We look for a crystal among 11 crystals of space group R3m that contain sulfur with a maximum zone-centre phonon frequency without LO shift of 224.0 cm⁻¹, to within 20.0 cm⁻¹. Each candidate is calculated separately, using PET-MAD-S 1.6+D3(BJ) in UPET. Earlier calculations give the mean nearest-neighbour distance of each candidate, listed in the table below.

| candidate | mean nearest-neighbour distance (Å) |
|---|---|
| Zn3Be2SeS4 | 2.20 |
| Ga4TeSe2S | 2.45 |
| KGaTeS | 2.48 |
| MoTeS | 2.52 |
| Cd7Se3S4 | 2.56 |
| InSbTe2S | 2.89 |
| Ga2SeS | 2.39 |
| GaInSeS | 2.50 |
| ZnHgSeS | 2.44 |
| CdZnS2 | 2.37 |
| SiPbCS | 2.03 |

For crystals of space group R3m that contain sulfur, earlier results suggest that the maximum zone-centre phonon frequency without LO shift is mostly lower when the mean nearest-neighbour distance is larger. The choice of candidates follows this trend.

For the first candidate, Ga2SeS, the calculation gives 340.2 cm⁻¹. The result is above the target. We move to a crystal with a larger mean nearest-neighbour distance, GaInSeS at 2.50 Å, and obtain 308.4 cm⁻¹. A linear estimate based on the last two results points to a mean nearest-neighbour distance of about 2.79 Å. The nearest candidate still available is InSbTe2S, with 2.89 Å. It gives 211.0 cm⁻¹. Since this matches 224.0 cm⁻¹ within the tolerance, the search ends with this crystal.